Among 10 crystals of four elements, find one with an effective electron mass of 1.271 mₑ to within 0.050 mₑ. Each candidate needs its own r2SCAN calculation in VASP. Below is the minimum direct gap for each candidate. These values come from earlier calculations.

```
candidate	minimum direct gap (eV)
YZrNO2 (Pmma)	1.5
Zn4SiGe3N8 (P1)	2.4
La2MgGeO6 (P4/mmm)	3.6
HfZnCu2Se4 (I-4)	1.6
CsZnAs3O6 (R3)	3.5
BaSrTi2O6 (R3m)	2.5
Al4Bi2SbAs (P-42m)	0.8
Zn2BeHg3Se6 (Cm)	0.4
K2VAgS4 (Fddd)	1.6
LuNb2AlO8 (Cm)	3.8
```

We use a rule from earlier results for crystals of four elements. A larger minimum direct gap usually comes with a larger effective electron mass. This guides the choice.

1. First up is YZrNO2, with a result of 0.475 mₑ.
2. Too low. The next candidate should have a larger minimum direct gap. We take Zn4SiGe3N8 (2.4 eV), which gives 0.238 mₑ.
3. Against the rule of thumb, Zn4SiGe3N8 takes us further from the target. The minimum direct gap is clearly not the only factor. We keep going. A larger minimum direct gap should bring the value up. So we try CsZnAs3O6, at 3.5 eV. The result is 0.909 mₑ.
4. The value falls short. We choose LuNb2AlO8 next, since its minimum direct gap, 3.8 eV, is larger. It gives 1.254 mₑ.

So this crystal is the one sought. We stop here.